PBE+D3 calculations in CP2K are run one candidate at a time to find which of 12 crystals that contain gallium has a mean nearest-neighbour distance of 1.747 Å, within 0.030 Å. Known values of mean atomic mass for all candidates are as follows.

| candidate | mean atomic mass (u) |
|---|---|
| Al2GaP3 (P3m1) | 36.1 |
| Al3Ga4BiAs6 (I-4m2) | 72.7 |
| Ga2TeSe2 (R-3m) | 85.0 |
| GaAgH4O4 (P2/m) | 24.6 |
| Ga6As3P2N (P31m) | 59.9 |
| Ga2In2Sb3P (R3m) | 95.7 |
| AlGa3O6 (R3) | 33.2 |
| AlGa2InS6 (Cm) | 47.4 |
| GaH3 (Fd-3m) | 18.2 |
| Ga6InSb5P2 (R3m) | 86.0 |
| CaGaSiH (P3m1) | 34.7 |
| Ga4In2As3N3 (Cm) | 64.6 |

For crystals that contain gallium, earlier results indicate that the mean nearest-neighbour distance is mostly larger where the mean atomic mass is higher, which informs the choice of candidate. Starting with Ga6InSb5P2, the mean nearest-neighbour distance comes out as 2.576 Å. Too high. Next comes CaGaSiH, whose mean atomic mass is lower at 34.7 u, and it gives 2.078 Å. GaH3 follows, as its mean atomic mass of 18.2 u is lower and the last result was too high. The result is 1.749 Å. Here the result falls within the tolerance, identifying this crystal as the one looked for.